This report follows a search among 9 crystals of space group R32. The target is a formation energy of -1.440 eV/atom within 0.090 eV/atom, and we calculate each candidate with SevenNet-0 in SevenNet 0.13.0.

For every candidate, the mean atomic mass is known in advance. The table lists it.

<table>
<tr><th>candidate</th><th>mean atomic mass (u)</th></tr>
<tr><td>NaLiNb2S6</td><td>41</td></tr>
<tr><td>MgGeO3</td><td>29</td></tr>
<tr><td>SrHfTi2O6</td><td>46</td></tr>
<tr><td>Sr3YSi8</td><td>48</td></tr>
<tr><td>Co5Mo3</td><td>73</td></tr>
<tr><td>CdSnO3</td><td>56</td></tr>
<tr><td>BaAl2SnO6</td><td>41</td></tr>
<tr><td>CaAl2SnO6</td><td>31</td></tr>
<tr><td>SrAl2SnO6</td><td>36</td></tr>
</table>

For crystals of space group R32, earlier results show that the formation energy mostly rises with the mean atomic mass, with a higher mean atomic mass giving a higher formation energy. This steers the search.

Our first calculation, for SrHfTi2O6, yields a formation energy of -2.980 eV/atom. Too low. We therefore turn to Co5Mo3, whose mean atomic mass is higher at 73 u, and obtain 0.031 eV/atom. The linear estimate through the last two points is a mean atomic mass of 60 u. The nearest candidate still open is CdSnO3, with 56 u. The result is -1.434 eV/atom. With this result the crystal matches -1.440 eV/atom, and the search stops after three runs.